I now ask what strain along [100] under uniaxial stress brings the uniaxial stress of ZrSi2O6 (C2) to -1.3 GPa, allowing a tolerance of 0.1 GPa. To find out, I carried out a series of PBE calculations in VASP. Calculations are available only at the following settings: -2, -1, +1 and +2 %.

I started the search at +2 %, where the value comes out as 1.5 GPa. It is known that more stretching needs more tensile stress. With the current value too high, this points me towards +1 %, where the result is 0.7 GPa. Since the last change brought the value closer but not close enough, I went further, to -1 %, where the result is -0.7 GPa. Drawing a straight line through the two most recent points, I expect the target at about -1.9 %. The nearest setting I can use is -2 %, giving -1.3 GPa. This meets the target of -1.3 GPa within the tolerance, which concludes the search.

All of the runs discussed so far appear in the table that follows, in the order in which I performed them.

```
strain (%)  uniaxial stress (GPa)
2                             1.5
1                             0.7
-1                           -0.7
-2                           -1.3
```